Finding the pressure that gives WMo3Te8 (Imm2) a chosen band gap

The goal is to find the pressure that gives WMo3Te8 (Imm2) a band gap of 0.63 eV, within 0.02 eV. Calculations with rev-vdW-DF2 in VASP 6.6.1 are used for this. We were limited to runs at 0, 1.5, 3, 4.5 and 6 GPa.

The first calculation is at 0 GPa. The result is 0.72 eV. A value above the target at the end of the range leaves only one direction open. The run with 3 GPa comes next and gives 0.54 eV. A linear estimate from the last two runs puts the target near 1.5 GPa. The closest setting I can use is 1.5 GPa. The result there is 0.62 eV. This value is close enough to 0.63 eV. No further runs are needed.